Here, 11 crystals that contain scandium are candidates for a longitudinal speed of sound of 4.37 km/s, with a tolerance of 0.20 km/s. Their longitudinal speeds of sound are calculated singly with PBEsol, run in VASP, until one fits. The mean atomic mass is already known for each candidate and is listed in the following table.

| candidate | structure | mean atomic mass (u) |
|---|---|---|
| ScCdPS | R3m | 55.10 |
| ScBO3 | R-3c | 20.75 |
| Sc3Al2InN6 | P31m | 32.31 |
| Ba2ScTaO6 | P4/mmm | 59.66 |
| Sc2TaNbO8 | Immm | 40.98 |
| ScAuSn | half-Heusler | 120.21 |
| ScPdAs | half-Heusler | 75.43 |
| YScIn2N4 | R3m | 52.44 |
| YSc2Al3N6 | C2/m | 28.65 |
| Sc2AgAsSe2 | I-4m2 | 71.77 |
| Sc2Al2InN5 | C2/m | 32.87 |

Previous results for crystals that contain scandium reveal that the mean atomic mass and the longitudinal speed of sound tend to move in opposite directions, those with a higher mean atomic mass mostly having a lower longitudinal speed of sound. This helps to narrow the search.

Beginning with ScBO3, the longitudinal speed of sound is found to be 9.00 km/s.

The last result lies above the target, which points to a crystal with a higher mean atomic mass. ScPdAs, at 75.43 u, produces 5.14 km/s.

Since the value is too high, the next candidate should have a higher mean atomic mass. ScAuSn, with 120.21 u, gives 4.30 km/s.

The result identifies this crystal as the one sought, which concludes the search.